Calculations with PBEsol in Quantum ESPRESSO 7.5 are made for one candidate at a time to find which of 12 crystals that contain magnesium has a band gap of 2.3 eV to within 0.1 eV. The volume per atom of each candidate is known from earlier calculations and is listed below.

| candidate | structure | volume per atom (Å³) |
|---|---|---|
| MgZn3O4 | Imm2 | 11.242 |
| CaMg2BiP | P3m1 | 25.108 |
| MgZn2CdSe4 | Pm | 24.652 |
| MgCd2Hg3O6 | Cm | 16.036 |
| MgVAsO6 | Cm | 12.545 |
| MgZnSi2N4 | Pc | 10.456 |
| Mg4As2Se | P4/mmm | 22.627 |
| Mg3ZnS4 | P4/mmm | 16.961 |
| MgO | Pm-3n | 14.567 |
| Mg3NF3 | Pm-3m | 10.719 |
| LaMgGa | P-6m2 | 24.769 |
| MgZnO2 | Pmc2_1 | 11.822 |

In earlier results for crystals that contain magnesium, volumes per atom and band gaps mostly moved in opposite directions: a larger volume per atom, a smaller band gap. This trend guides the selection here.

The search begins with MgZn2CdSe4, for which the result is 1.1 eV.

The result is too low. Mg4As2Se, with a smaller volume per atom (22.627 Å³), follows and gives 0.0 eV.

The value for Mg4As2Se went the wrong way, which shows that volume per atom is not all that counts. The search proceeds. Since the result is below target, MgVAsO6 is chosen for its smaller volume per atom of 12.545 Å³. It gives 2.2 eV.

The value agrees with 2.3 eV within tolerance, which identifies this crystal as the one being searched for.